# CdZnS2 (Ima2): finding the biaxial strain in the (100) plane that gives the wanted volume per atom

We want the volume per atom of CdZnS2 (Ima2) to be 21.35 Å³, give or take 0.06 Å³. The setting we change is the biaxial strain in the (100) plane. Each run is a Stillinger-Weber calculation in LAMMPS. Keep the available settings in mind. They are -4.5, -3, -1.5 and 0 %, and nothing in between.

The first try is at 0 %, and it gives 22.18 Å³.

The last value was too high. Since stretching a crystal usually gives it more volume, the right move is toward -1.5 %. The result there is 21.78 Å³.

Draw a straight line through the last two results. It hits the target near -3.1 %. We run at -3 %, the closest setting we have, and get 21.37 Å³.

That is within the tolerance, so the search stops here.